Which of 12 crystals of two elements has a Young's modulus of 105.4 GPa, within 10.0 GPa? We calculate the Young's modulus one candidate at a time with PET-OMAD-S in UPET.

The table below lists the volume per atom for every candidate, taken from earlier calculations.

```
candidate  structure  volume per atom (Å³)
Si9Sn          I-4m2                  21.3
SnSe       rock salt                  26.3
CdCu5         P6/mmm                  13.5
SiSn       NiAs type                  22.1
AlCu            Pmmn                  13.2
Al3Cu          P-3m1                  14.7
Ag2O       CdI2 type                  13.7
Sn5Sb             Cm                  27.1
NaH        rock salt                  13.8
W2C             Pnnm                  12.3
Si5Sn           Imm2                  22.0
PdIr          P4/mmm                  14.2
```

For crystals of two elements, earlier results suggest that the Young's modulus is mostly lower where the volume per atom is larger, and the search follows this trend.

W2C comes first, and its Young's modulus is 368.8 GPa. The value is above the target. The next candidate should have a larger volume per atom. SnSe has 26.3 Å³, and it gives 59.8 GPa. The value is too low, and Si5Sn, having a smaller volume per atom of 22.0 Å³, is therefore examined. It gives 101.3 GPa. The calculation for Si5Sn gives 101.3 GPa and meets the target, so the search ends after three runs.